### Selecting a crystal from crystals that contain gallium by its band gap

Which of 11 crystals that contain gallium has a band gap of 2.282 eV, within 0.100 eV? I calculate the band gap with GLLB-SC in GPAW 26.7.0, one candidate at a time. Before these calculations, I relaxed the crystal structures with PBEsol.

The table below lists the mean atomic mass of each candidate, which is already known.

```
candidate,mean atomic mass (u)
AlGa5As6 (P3m1),68.76
Al4GaAs5 (Imm2),55.23
Al2GaAs3 (Imm2),58.08
Al3GaP4 (Cm),34.32
YScGaN3 (Cm),40.93
AlGaAsP (Pc),50.65
GaAl3N4 (P-43m),25.84
ScGaN2 (P-6m2),35.67
Al2GaAsP2 (P3m1),43.43
GaAlN2 (P4/mmm),31.18
ZnGa2S4 (I-4),47.58
```

In earlier results for crystals that contain gallium, the band gap mostly went down when the mean atomic mass went up. This guides the search.

First I calculate ZnGa2S4 and get 4.029 eV. The result is above the target. Next is AlGa5As6, with a higher mean atomic mass of 68.76 u, which gives 1.207 eV. From the last two results, a linear estimate puts the target at a mean atomic mass of about 60.69 u. Among the remaining crystals, Al2GaAs3 is closest with 58.08 u. It gives 2.428 eV. No untried candidate has a mean atomic mass in the window from 58.08 u to 68.76 u, which is where the results and the search rule point. I therefore end the search after three runs. The nearest value came from Al2GaAs3: 2.428 eV.